Matching a required band gap within crystals that contain oxygen

This entry searches 13 crystals that contain oxygen for a band gap of 4.4 eV within 0.2 eV, calculating one candidate at a time by SCAN+rVV10 in VASP 6.6.1. Earlier calculations give the following values of formation energy for the candidates.

```
candidate  structure  formation energy (eV/atom)
PtO2       CdI2 type                       -0.72
GaInO3        Cmc2_1                       -1.93
NaYO2           R-3m                       -3.17
NaNbO3          P4mm                       -2.82
Al2CO          I-42d                       -1.49
NiO             R-3m                       -1.40
Ba4SrO5         I4/m                       -2.91
Ba2LuSbO6      Fm-3m                       -3.07
CaSn2PbO6     P4/mmm                       -1.99
CuO         P4_2/mmc                       -0.79
SiO2          P3_221                       -3.11
MgGaInO4         R3m                       -2.33
MgHfO3           R-3                       -3.57
```

I choose candidates with the help of earlier results for crystals that contain oxygen: in these, the formation energy and the band gap mostly move in opposite directions, so a higher formation energy points to a smaller band gap.

A first calculation, for GaInO3, gives a band gap of 2.0 eV. To bring the value up I take NaYO2, whose formation energy of -3.17 eV/atom is lower. It yields 5.1 eV. A linear estimate from the last two results places the target near a formation energy of -2.89 eV/atom. The closest remaining candidate is Ba4SrO5 (-2.91 eV/atom). It gives 2.4 eV. The linear estimate through the last two points is a formation energy of -3.10 eV/atom. The nearest candidate still open is SiO2, with -3.11 eV/atom. The result is 6.6 eV. Drawing a straight line through the two latest results, I expect the target at a formation energy of roughly -3.01 eV/atom. Among those left, Ba2LuSbO6, at -3.07 eV/atom, is nearest, and I obtain 4.3 eV. This crystal fits 4.4 eV, and it ends the search after five runs.